**Which biaxial strain in the (0001) plane gives TiTaSi2 (R-3m) the wanted Fermi velocity?**

Here I looked for the biaxial strain in the (0001) plane that gives TiTaSi2 (R-3m) a Fermi velocity of 4.05 ×10⁵ m/s, allowing a deviation of 0.01 ×10⁵ m/s. All runs used PBEsol in VASP 6.6.1. Keep in mind that we can only run the calculations at -3, -2, -1 and 0 %, so the answer has to be one of those settings.

Starting at -1 %, the value is 4.11 ×10⁵ m/s. This is above the target. With only one point it is not clear in which direction to move, so I tried 0 % next, which gives 4.05 ×10⁵ m/s. That is close enough: 0 % gives 4.05 ×10⁵ m/s, and the target of 4.05 ×10⁵ m/s is met after two runs.